## Finding the biaxial strain in the (0001) plane that gives AlInO3 (R3c) a target volume per atom

Target: a volume per atom of 10.97 Å³ ± 0.03 Å³ for AlInO3 (R3c). The setting varied is biaxial strain in the (0001) plane, and each run is a PBE calculation in VASP. The available settings are limited to 0, +1.5, +3 and +4.5 %.

The search begins at 0 %, which yields 10.55 Å³.
The value so far is too low. Since stretching a crystal usually gives it more volume, the next run used +3 %, which gave 10.97 Å³.
The result falls within the tolerance, which completes the search.